### Finding a crystal with a chosen density among crystals that contain gallium

The task is to find, among 11 crystals that contain gallium, one whose density is 5.812 g/cm³ to within 0.100 g/cm³. Each candidate is calculated in turn with rev-vdW-DF2 in VASP. The mean atomic mass is already known for every candidate, as listed below.

```
candidate          mean atomic mass (u)
GaBSbN (Pmm2)                        54
GaB5P2N4 (Amm2)                      20
GaIn3Se3S (Cm)                       85
GaB7As4N4 (Pmm2)                     31
GaAsTeSe2 (Cm)                       86
GaBN2 (P-62m)                        27
GaBPN (Pmm2)                         31
GaGeBi3Te7 (P3m1)                   139
GaBAsP (R3m)                         47
ScGaB2N4 (P3m1)                      24
Ga2InBN4 (P-6m2)                     40
```

Among crystals that contain gallium, a higher mean atomic mass mostly goes with a higher density, according to earlier results. This helps us choose the next candidate. Our first choice is GaBN2, which gives 3.918 g/cm³. We are below the target, so we move to GaIn3Se3S, with a higher mean atomic mass of 85 u. Its result is 5.106 g/cm³. The value falls short, which points to a crystal with a higher mean atomic mass. For GaAsTeSe2 (mean atomic mass 86 u) the calculation yields 5.871 g/cm³. The result fits the target of 5.812 g/cm³, so this is the crystal we wanted. In all, the search took three runs.